**Target lattice parameter a: a search through crystals of space group P-43m that contain phosphorus**

Task: find which of 10 crystals of space group P-43m that contain phosphorus had a lattice parameter a of 5.458 Å, within 0.050 Å. The lattice parameter a was calculated with PBE+D3(BJ) in CP2K, one candidate at a time. Before the runs, the mean atomic mass of all candidates was available, as follows.

```
candidate  mean atomic mass (u)
In4As3P                      89
Al4SbP3                      40
Ga4PN3                       44
AlGa3P4                      45
B4PN3                        15
Al4AsP3                      34
GaIn3P4                      67
In4PN3                       67
Al4PN3                       23
Al4Sb3P                      63
```

The next candidate was chosen using earlier results for crystals of space group P-43m that contain phosphorus, in which a higher mean atomic mass mostly came with a larger lattice parameter a.

The first crystal calculated was In4As3P, with a result of 6.080 Å. The last result was above the target. Next was GaIn3P4, chosen for its lower mean atomic mass of 67 u, and it gave 5.798 Å. A linear estimate gave a mean atomic mass of about 40 u for the target. Among the remaining crystals, Al4SbP3 (40 u) came nearest. It gave 5.620 Å. From a straight line through the last two points, the target lay at a mean atomic mass of about 15 u. B4PN3, at 15 u, was the closest match left, and it gave 3.877 Å. A straight line through the last two results put the target at a mean atomic mass of about 38 u. Of those left, Al4AsP3 came nearest (34 u) and gave 5.508 Å. The value fell within the tolerance, so the search ended with this crystal.